## Matching a prescribed maximum zone-centre phonon frequency without LO shift within crystals that contain antimony

This section identifies which of 13 crystals that contain antimony has a maximum zone-centre phonon frequency without LO shift of 734.04 cm⁻¹, within 20.00 cm⁻¹. The maximum zone-centre phonon frequency without LO shift is calculated for one candidate at a time with PBE in VASP.

For each candidate, the mean atomic mass is available in advance:

| candidate | structure | mean atomic mass (u) |
|---|---|---|
| MnZnSb2O7 | C2 | 43.26 |
| LaSbSe2O | P4/nmm | 86.92 |
| CsAu3SbCl | P3m1 | 146.84 |
| Ga4SbAs2P | Pm | 72.68 |
| Li3SbO4 | P-43m | 25.82 |
| MgSb2O6 | Cmmm | 40.42 |
| In5Sb4As | I-4m2 | 113.61 |
| NaSbO3 | R-3 | 38.55 |
| AlSb2AsP2 | P3m1 | 67.90 |
| RuSb4 | P2_1/c | 117.62 |
| Al2GaBiSb4 | P-4m2 | 102.46 |
| AlGaBiSb | Pmm2 | 106.86 |
| NaSbSeS | R3m | 63.95 |

Among crystals that contain antimony, a higher mean atomic mass has in earlier results mostly gone together with a lower maximum zone-centre phonon frequency without LO shift, and the selection follows this relation.

LaSbSe2O is taken first and gives 443.71 cm⁻¹.

As the result falls short of the target, the next candidate has a lower mean atomic mass. This is MgSb2O6, at 40.42 u, which gives 749.12 cm⁻¹.

The result matches the target of 734.04 cm⁻¹ within the tolerance, so this is the crystal that was looked for.